Effective hole mass screening across crystals of space group P2_1/m

Among 9 crystals of space group P2_1/m, a crystal with an effective hole mass of 1.399 mₑ ± 0.050 mₑ is sought. Candidates are calculated one by one with PBE in Quantum ESPRESSO 7.5. Values of the band gap from earlier calculations are given for each candidate in the table below.

| candidate | band gap (eV) |
|---|---|
| MgGeO2 | 2.377 |
| KPH2 | 2.134 |
| Al2AsP | 0.432 |
| Sc3InN4 | 0.894 |
| SiGe | 0.529 |
| Si2GeN4 | 3.507 |
| CaMgH4 | 2.364 |
| LaLuSe3 | 1.446 |
| Li4H3BrO3 | 4.587 |

The selection uses a trend seen in earlier results for crystals of space group P2_1/m: a larger band gap mostly comes with a larger effective hole mass.

1. Starting with KPH2 gives 0.730 mₑ.
2. The value is below the target. The next candidate, Si2GeN4, has a larger band gap (3.507 eV) and gives 1.153 mₑ.
3. From the last two results, a linear estimate places the target at a band gap of about 4.305 eV. The candidate nearest to this is Li4H3BrO3, with a band gap of 4.587 eV. It gives 2.846 mₑ.

Search ended without a match. From the results obtained and the search rule, the wanted crystal should have a band gap between 3.507 eV and 4.587 eV. No untried candidate falls in this interval. Closest result: Si2GeN4, with 1.153 mₑ.